At which number of layers does the band gap of PbO (P4/nmm) come to 1.676 eV, within 0.060 eV? This question is addressed by LDA (VWN) calculations performed with FLEUR. All structures had been optimised with rev-vdW-DF2 before the present calculations. The search is restricted to the discrete settings 1, 2, 3 and 5 layers.

An initial run at 1 layer yields 2.587 eV. With the extreme setting yielding an excessive value in the first run, the remaining candidates all lie on a single side. The subsequent calculation at 2 layers returns 1.978 eV. The last step moved in the right direction but not far enough, so the next run is at 3 layers, further along. It gives 1.653 eV. As this matches 1.676 eV within the tolerance, the procedure is complete after three runs.